### Sn (diamond): adjusting the thickness of a hydrogen-capped film with (110) faces to set the minimum direct gap

Runs with PBEsol in VASP were used to locate the thickness of a hydrogen-capped film with (110) faces at which the minimum direct gap of Sn (diamond) equals 0.90 eV to within 0.06 eV. Runs are restricted to the following settings: 4.6, 6.9, 9.2 and 11.5 Å.

The first run, at 11.5 Å, gives 0.33 eV. The first result, taken at the outermost setting, was under the target. The search can only move one way from there, so 6.9 Å followed, giving 0.94 eV. The search ends at 6.9 Å, where the value of 0.94 eV meets the target. It needed two runs.